# Picking one of the crystals of space group P4mm that contain bismuth by its formation energy

The search runs over 11 crystals of space group P4mm that contain bismuth. The target formation energy is −0.5291 eV/atom, within 0.0200 eV/atom. One candidate at a time gets a PBE calculation in CP2K 2026.2. From earlier calculations, we already know the mean nearest-neighbour distance of each candidate. Here they are.

```
candidate,mean nearest-neighbour distance (Å)
Li2Pd4BiAsO8,2.004
CuBiO2,2.144
Ca4SnBi,3.237
InBiO2,2.303
Ca4AlBi,3.237
Ca4InBi,3.264
AgBiO2,2.313
NaZr2BiO6,2.124
Ca4ZnBi,3.221
AuBiO2,2.312
LiBiSe2,2.707
```

Earlier results give us a hint for crystals of space group P4mm that contain bismuth. Those with a larger mean nearest-neighbour distance mostly have a higher formation energy as well. We let this guide the choice.

The first candidate is Li2Pd4BiAsO8. Its formation energy comes out at −0.9908 eV/atom. Below target. We go to AgBiO2, with its larger mean nearest-neighbour distance of 2.313 Å, and get −0.5307 eV/atom. That is close enough to the target. This crystal is the one, and it took two runs to find.